Task: find the share of Ga replaced by Al at which the lattice parameter a of Ga3InO6 (R3) reaches 5.007 Å, within 0.010 Å. Each run calculates the lattice parameter a with PBE in VASP. Calculations can be run at 0, 33.3, 66.7 and 100 % and at no other settings.

Starting at 66.7 %, the result is 5.069 Å. This is too high, and one run does not show which way to go, so a second run is made at 100 %. It gives 5.005 Å. The result lies within the tolerance of the target, and the search stops after two runs.